**Determination of the biaxial strain in the (001) plane that yields a prescribed Fermi velocity in Nb2AlCu (Pmmm)**

At which biaxial strain in the (001) plane does the Fermi velocity of Nb2AlCu (Pmmm) come to 3.700 ×10⁵ m/s, within 0.010 ×10⁵ m/s? This is determined below with WC in GPAW. The settings considered here are restricted to -1, 0, +1 and +2 %.

The first run, at 0 %, yields 3.832 ×10⁵ m/s. As the value lies above the target and one run alone does not indicate the trend, -1 % is tried next, giving 3.920 ×10⁵ m/s. The direction of the previous step was incorrect. At +1 %, on the other side, 3.751 ×10⁵ m/s is obtained. A linear estimate from the last two runs places the target near +1.6 %. The closest setting available is +2 %, and it yields 3.705 ×10⁵ m/s. This lies within the tolerance, and the search was concluded after four runs.